Adjustment of pressure to a target lattice parameter c in ScVGaAs (Pmn2_1)

We determine the pressure for which the lattice parameter c of ScVGaAs (Pmn2_1) comes to 5.0454 Å, within 0.0100 Å, by a sequence of calculations with PET-MAD-S 1.6 in UPET 0.3.1. At settings other than 0, 4, 8, 12 and 16 GPa, no runs could be done.

Starting at 0 GPa, one obtains 5.1646 Å.

It is known that pressure usually shortens the lattice parameters. With the current value too high, the search therefore moves to 4 GPa, where the result is 5.1039 Å.

By a linear estimate based on the last two runs, the target lies at about 7.9 GPa. The next run is therefore at 8 GPa, with the result 5.0521 Å.

Since this value satisfies the tolerance, the search terminates after three runs.